### Searching among crystals that contain hafnium for a crystal with a chosen effective hole mass

Using FLEUR MaX-R8.1 with WC, the workflow calculates the effective hole mass of 13 crystals that contain hafnium one by one until it finds a value of 0.38 mₑ, within 0.07 mₑ. The structures used here were relaxed beforehand with PBEsol, a separate method from the one used for the properties.

Earlier calculations already provide the band gap for every candidate, and these values are collected in the following table.

```
candidate  structure  band gap (eV)
SrHfAl2O6     P4/mmm           2.16
HfTiSn2O6     P4/mmm           1.12
HfO2          rutile           3.94
HfZnO3           R32           3.29
Hf3N4          I-43d           1.03
K2MgHfO4        C2/m           3.72
SrHfS3          P3m1           1.26
CaHfAl2O6       Imm2           4.19
Sr2HfPbO6      Fm-3m           2.62
BaHfS3          P3m1           1.43
HfGeO4          Cmmm           1.61
CaHfS3          P3m1           1.10
HfSiC2        P6_3mc           0.97
```

In earlier results for crystals that contain hafnium, crystals whose band gap is larger mostly have an effective hole mass that is larger, which serves as a guide for the selection. For BaHfS3, the first crystal calculated, the effective hole mass is 0.86 mₑ. This is too high, so the next candidate should have a smaller band gap. The choice is HfSiC2, whose band gap is 0.97 eV, and it gives 0.36 mₑ. This crystal satisfies the target within the tolerance, which ends the search after two runs.